Calculations with PBEsol, performed in the unnamed plane-wave code, are used to determine the thickness of a film with (010) faces at which SbPO4 (P2_1/m) attains an ionisation energy of 6.785 eV, to within 0.007 eV. The set of settings at which calculations were possible is limited to 7.3, 10.9, 14.6 and 18.2 Å.

The search begins at 14.6 Å, where the value obtained is 6.829 eV. Being too high, the first value calls for a second run, since the appropriate direction cannot be inferred from one result. At 10.9 Å, the value is 6.837 eV. Since the value moved away from the target, the search turns to the other side, where a calculation at 18.2 Å gives 6.786 eV. The target is thus reached within the tolerance, and the search ends here.

For reference, the table below lists every run discussed so far, arranged in the order of execution.

| thickness (Å) | ionisation energy (eV) |
|---|---|
| 14.6 | 6.829 |
| 10.9 | 6.837 |
| 18.2 | 6.786 |